Finding a crystal with a set band gap among crystals that contain germanium

Target: a band gap of 0.964 eV, within 0.100 eV. Candidates: 9 crystals that contain germanium. Each is calculated in turn with HSE06@PBE in GPAW 26.7.0. The geometries come from a prior relaxation with rev-vdW-DF2. The mean atomic mass is available for all candidates. The table shows it.

| candidate | structure | mean atomic mass (u) |
|---|---|---|
| Ge8Te4Se3S | Pm | 85 |
| Ge2BrN | Pmn2_1 | 60 |
| GeF2 | fluorite | 37 |
| Ge8Te2Se5S | Pm | 79 |
| GeSn3O4 | I4mm | 62 |
| GePb7O8 | Cm | 103 |
| ZnGeO2 | Cm | 43 |
| Ge2Sb4Te5Se3 | Cm | 108 |
| Ge2As2Te5 | P-3m1 | 104 |

Guide for the search: earlier results for crystals that contain germanium. In these, the band gap is mostly smaller where the mean atomic mass is higher. First, Ge2BrN is tried. Its band gap is 1.289 eV. The value lies above the target. So the next candidate should have a higher mean atomic mass. GeSn3O4 is chosen, at 62 u. Its result is 0.929 eV. Its value meets the target of 0.964 eV within the tolerance. The search stops with this crystal.